### TaNbN (P31m): determination of the share of Nb replaced by Zr that yields a target lattice parameter a

The share of Nb replaced by Zr at which the lattice parameter a of TaNbN (P31m) equals 5.40 Å within 0.01 Å is sought. Calculations are carried out with r2SCAN in VASP 6.6.1. Runs are possible at the following settings only: 0, 33.3, 66.7 and 100 %.

At 0 %, a value of 5.30 Å is obtained in the first run. Because the first run was placed at the end of the available range and its value was too low, the search is restricted to the settings on one side. The next run uses 66.7 %, and 5.40 Å is obtained. The target is thereby met within the tolerance, so no further runs are made.